Matching a required basal-plane lattice thermal conductivity at 300 K of CaMg2As2 (P-3m1) through the biaxial strain in the (0001) plane

The question was at which biaxial strain in the (0001) plane CaMg2As2 (P-3m1) would have a basal-plane lattice thermal conductivity at 300 K of 7.07 W/(m K), to within 0.09 W/(m K). Calculations with PET-MAD-S 1.6 in UPET were used to answer it. The only settings at which runs could be carried out were -0.75, 0, +0.75 and +1.5 %.

The search began at 0 %, with a result of 7.31 W/(m K). The value was above the target. Since one run could not show the direction, a second run was made at -0.75 %, which gave 7.79 W/(m K).

The change moved away from the target, so I went to the other side, to +1.5 %. It gave 6.41 W/(m K). The last two runs, joined by a straight line, pointed to about +0.42 %. Since the nearest available setting was +0.75 %, the run was made there. It gave 6.87 W/(m K). The results for 0 % and +0.75 %, two neighbouring settings, bracketed 7.07 W/(m K), but neither was close enough. The search therefore ended without a match. +0.75 % was the closest, giving 6.87 W/(m K), and a straight line between the two points crossed the target near +0.41 %.